### Tuning the mean nearest-neighbour distance of SnPb2Te2Se (P-3m1) by thickness of a film with (10-10) faces

This section determines the thickness of a film with (10-10) faces for which the mean nearest-neighbour distance of SnPb2Te2Se (P-3m1) is 2.9754 Å within 0.0040 Å. All runs use PBEsol in VASP. Runs are available at 3.8, 7.7, 11.5 and 15.4 Å and at no intermediate or further settings.

The first calculation is done at 3.8 Å and gives 2.9047 Å. With the first run at the edge of the range giving too low a value, the search could only move in one direction. 11.5 Å was therefore used next and gave 2.9761 Å. The result is within the tolerance, which ends the search. In total, two runs were needed.